Finding the share of Ga replaced by Al at which GaInSe2 (single layer) reaches a set mean nearest-neighbour distance

Aim: find the share of Ga replaced by Al at which the mean nearest-neighbour distance of GaInSe2 (single layer) reaches 2.5112 Å, within 0.0008 Å. Calculations with PBEsol in GPAW answer this. The available settings are 0, 33.3, 66.7 and 100 %. No other setting can be run.

Start at 100 %. The run gives 2.5042 Å.
The first run used a setting at one end of the range. Its value was too low. Only settings on one side remain. The next run uses 66.7 %. It gives 2.5044 Å.
The step helped, but more is needed. At 33.3 %, the run gives 2.5117 Å.
This lies within the tolerance. The search is complete after three runs.